## Minimum direct gap of crystals that contain gallium and selection of a candidate

A crystal with a minimum direct gap of 0.22 eV, within a tolerance of 0.05 eV, is sought among 10 crystals that contain gallium. Calculations are performed one crystal at a time, with PBE+D4 in CP2K 2026.2.

The mean nearest-neighbour distance of each candidate is known from earlier calculations and is listed below.

| candidate | structure | mean nearest-neighbour distance (Å) |
|---|---|---|
| AlGa2Sb2P | I-4m2 | 2.535 |
| GaTlS2 | P-6m2 | 2.488 |
| AlGaCl6 | C2 | 2.341 |
| AlGa2As2P | I-4m2 | 2.412 |
| GaS | R-3m | 2.344 |
| AlGa2As2P | Imm2 | 2.415 |
| AlGa2Sb3 | P6_3mc | 2.659 |
| Ga3SbAsP | Cm | 2.428 |
| AlGa7As7P | Cm | 2.433 |
| Ga4AsP3 | P-43m | 2.376 |

For crystals that contain gallium, earlier results indicate that the minimum direct gap is mostly smaller where the mean nearest-neighbour distance is larger. The candidates are chosen on this basis. Ga3SbAsP was calculated first and yielded 0.32 eV. As the last result is too high, GaTlS2, with a larger mean nearest-neighbour distance (2.488 Å), was calculated next and gave 0.23 eV. The value falls within the tolerance, so the search was stopped at this crystal.